Which of 9 crystals of space group I4_1/amd gives a band gap of 2.761 eV? We accept results within 0.200 eV. Calculations use HSE06@PBE in GPAW, one candidate at a time. The geometries come from an earlier relaxation with PBE. We list the mean atomic mass of each candidate, which is already known.

| candidate | mean atomic mass (u) |
|---|---|
| YInN2 | 57.94 |
| YAlN2 | 35.98 |
| GeO2 | 34.88 |
| NaYO2 | 35.97 |
| MgZnO2 | 30.42 |
| LiGaO2 | 27.17 |
| HfSiO4 | 45.10 |
| InAlN2 | 42.45 |
| HfS2 | 80.87 |

We pick candidates using earlier results for crystals of space group I4_1/amd. In that group, a higher mean atomic mass mostly means a smaller band gap.

We start with HfSiO4. The result is 7.280 eV. Since the value is too high, we look for a higher mean atomic mass. HfS2 has 80.87 u. It gives 1.585 eV. Below target. The next choice is YInN2, with a lower mean atomic mass of 57.94 u. Its result is 1.932 eV. The mean atomic mass range left open by the search is 45.10 u to 57.94 u. This range follows from the results so far and the rule used to pick candidates. There are no untried candidates inside it. The search therefore ends here, after three runs. Of the crystals tried, YInN2 came closest with 1.932 eV.